For PbTe (rock salt), the pressure is sought at which the band gap comes to 1.257 eV, with a tolerance of 0.010 eV. Each run is a GLLB-SC calculation in GPAW 26.7.0. Structural relaxation preceded these calculations and was performed with PBEsol. Calculations are available only at 0, 1, 2 and 3 GPa.

Beginning at 0 GPa, the calculation returns 1.348 eV. A value that is too high at the extreme setting of the range leaves only one direction open. The search continued with 2 GPa and obtained 1.181 eV. From a linear estimate through the last two points, the target lies at about 1.1 GPa. The next run therefore uses 1 GPa and gives 1.261 eV. This satisfies the tolerance around the target 1.257 eV, and the search concludes after three runs.